### Locating a target band gap among crystals that contain hafnium

One candidate at a time, the band gap of 12 crystals that contain hafnium is calculated with PBE+rVV10L in VASP 6.6.1 until one lies within 0.20 eV of 2.72 eV. All calculations start from structures previously relaxed with r2SCAN. The following table gives the mean atomic mass of each candidate, which is already known.

```
candidate   structure  mean atomic mass (u)
HfNbVN3          I4mm                  60.7
HfWSi4           Amm2                  79.1
Sc3HfIr8          R3m                 154.3
HfTiNbN3         I4mm                  60.2
Sr2HfPbO6       Fm-3m                  65.7
Sr2HfSnO6       Fm-3m                  56.8
Zr3HfO8        P4/mmm                  48.3
Sr2ZrHfO6       Fm-3m                  54.1
Ca2ZrHfO6       Fm-3m                  44.6
Sr2HfGeO6       Fm-3m                  52.2
Zr2Hf2SeS7         Cm                  70.2
HfTaNbN3         I4mm                  82.4
```

Earlier results for crystals that contain hafnium show that those with a higher mean atomic mass mostly have a smaller band gap, and this guides the choice. The first candidate is Ca2ZrHfO6, with a band gap of 3.49 eV. The value lies above the target, so the search turns to a higher mean atomic mass and takes Sr2HfSnO6, at 56.8 u. This gives 4.02 eV. The result for Sr2HfSnO6 moved away from the target, against the rule of thumb, so the mean atomic mass is not all that counts. The search continues. Since the result is above the target, the next candidate has a higher mean atomic mass. The choice is HfWSi4 (79.1 u), which gives 0.00 eV. Linear estimation from the last two results suggests a mean atomic mass of about 64.0 u. With 65.7 u, Sr2HfPbO6 is the nearest candidate left. It yields 2.60 eV. This crystal is the one the search was looking for, found after four runs.